For 8 crystals that contain potassium, a band gap of 1.93 eV is sought, within 0.20 eV. One candidate at a time is calculated, using PBE+D4 in CP2K. A separate method, PBEsol, was used earlier to relax the structures. Known values of mean atomic mass are given for all candidates in the following table.

```
candidate  structure  mean atomic mass (u)
KF         rock salt                  29.0
K2GaAuCl6      Fm-3m                  55.8
KLaC2O6           Cm                  29.8
KCaLuH6        P-6m2                  28.9
K2Se3         Cmc2_1                  63.0
KLuZnH6         P3m1                  31.7
K2GaCuCl6      Fm-3m                  42.4
KSe3I            R3m                  80.6
```

Earlier results are available for crystals that contain potassium. They show that those with a higher mean atomic mass mostly have a smaller band gap, and the candidates are chosen accordingly.

The first candidate is K2GaAuCl6. Its band gap comes out as 0.00 eV. The result is too low. A lower mean atomic mass is therefore sought. K2GaCuCl6 is chosen (42.4 u), and it gives 0.00 eV. Too low a value is found. Next comes KCaLuH6, whose mean atomic mass is lower, at 28.9 u. The result is 1.83 eV. This crystal meets the requirement. The search is finished after three runs.